# Crystals that contain sulfur screened by minimum direct gap

The question was which of 11 crystals that contain sulfur had a minimum direct gap of 2.09 eV, within 0.08 eV. It was answered by PBEsol calculations in FLEUR MaX-R8.1, one candidate after another. All crystal structures came from an earlier relaxation with r2SCAN.

Each candidate's mean atomic mass was known beforehand, as listed here.

| candidate | structure | mean atomic mass (u) |
|---|---|---|
| Pb2SeS | R-3m | 131.36 |
| Ca2TeS | R-3m | 59.95 |
| Mg2TeS | R-3m | 52.07 |
| ZnS | P6_3mc | 48.72 |
| Cd3SeS2 | Imm2 | 80.05 |
| Sr2TeS | R-3m | 83.72 |
| TiPt2SnS8 | C2/m | 67.77 |
| La2Se2S | P-3m1 | 93.56 |
| Pb4SeS3 | Pmmm | 125.49 |
| AlAgS2 | R-3m | 49.74 |
| GaIn3S6 | R3 | 60.65 |

The choice of the next candidate was guided by earlier results for crystals that contain sulfur: in these, a higher mean atomic mass was mostly found together with a smaller minimum direct gap. The search started from Mg2TeS, which gave 0.97 eV. To raise the value, a lower mean atomic mass was needed. ZnS, with a mean atomic mass of 48.72 u, came next and gave 2.05 eV. The value was within the tolerance, so this crystal was taken as the result of the search.